This page records a search for the biaxial strain in the (001) plane that brings the density of CdSiP2 (I-42d) to 4.033 g/cm³ (tolerance 0.005 g/cm³), using OFR2 in VASP 6.6.1. The only settings available for runs are -1.5, -0.75, 0, +0.75 and +1.5 %.

At 0 % the result is 3.993 g/cm³.

The result so far is too low. Since stretching a crystal usually lowers its density, I moved to -1.5 %, which gives 4.042 g/cm³.

The target lies between the results at -1.5 % and 0 %, so I tried -0.75 %, in between. It gives 4.017 g/cm³.

I stopped here without a setting that works. The neighbours -1.5 % and -0.75 % give results on either side of 4.033 g/cm³, and neither falls within the tolerance. -1.5 % comes closest with 4.042 g/cm³. Interpolating linearly between them gives about -1.23 %.